Calculations with HSE06@PBE in GPAW serve to find the biaxial strain in its plane at which the ionisation energy of HfSeS (single layer) equals 6.39 eV within 0.01 eV. Structural relaxation had been carried out separately, with r2SCAN. No settings other than 0, +0.8, +1.6 and +2.4 % were accessible to the calculations.

At 0 %, the first run yields 6.30 eV.

The value from the first run, made at an extreme setting, lies below the target. With the search thus confined to one side, +0.8 % follows and gives 6.38 eV. This falls within the tolerance, which concludes the search.